Here we search among 10 films with (110) faces for a crystal with an ionisation energy of 3.620 eV, give or take 0.100 eV. Each candidate is calculated separately with HSE06@PBE in GPAW. The structures used here were not relaxed with the same method but had been relaxed beforehand with r2SCAN.

Earlier calculations have already provided the band gap for every candidate, as shown in the table below.

```
candidate	crystal structure	film	band gap (eV)
TlI(110)	CsCl type	14.9 Å	2.36
Na2PtH6(110)	Fm-3m	7.7 Å	4.71
GaP(110)	zinc blende	5.8 Å	1.10
Nb2O5(110)	C2/m	3.7 Å	4.54
Na3Sb(110)	Fm-3m	10.7 Å	0.76
NaLiSiH6(110)	F-43m	5.0 Å	3.23
CdHgS2(110)	Pmn2_1	14.6 Å	1.70
BN(110)	zinc blende	15.3 Å	4.00
LuPO4(110)	I4_1/amd	9.6 Å	6.48
Si3Ge(110)	Cmcm	12.7 Å, H-capped	1.50
```

We can let earlier results guide the search. Among films with (110) faces, those with a larger band gap have mostly also shown a higher ionisation energy.

The first candidate is Nb2O5(110), and the calculation gives an ionisation energy of 7.948 eV.

Since the result is too high, the next candidate should have a smaller band gap. Na3Sb(110), at 0.76 eV, gives 3.556 eV.

With this result we have found the crystal we were after, and no further calculations are needed. In total, the search for 3.620 eV took two runs.